The question here is which biaxial strain in the (100) plane sets the density of NiPdSi2 (P2_1) to 7.139 g/cm³, within 0.010 g/cm³, and we answer it with r2SCAN calculations in VASP. Only the settings 0, +1.5, +3 and +4.5 % are open to calculation.

At +4.5 %, the first run yields 7.005 g/cm³. The value so far is too low. Since stretching a crystal usually lowers its density, the next run moves to +3 %, which gives 7.069 g/cm³. From a linear estimate through the last two runs, the target lies at about +1.4 %. The closest setting we can use is +1.5 %, which gives 7.138 g/cm³. With this value inside the tolerance, no further run is needed.